At which biaxial strain in the (001) plane does Ti3MoSi2C6 (C2) reach a volume per atom of 12.144 Å³, within 0.020 Å³? We answer that by running r2SCAN calculations in the unnamed plane-wave code. We can only run it at -2, -1, 0, +1 and +2 %, so those are the settings to pick from.

Starting at +2 %, we get 12.336 Å³. So far the result is too high. The physics helps here: stretching a crystal usually gives it more volume. Following that, we pick 0 %, which comes out at 12.147 Å³. This result meets the target within the tolerance, and with two runs made, we're finished.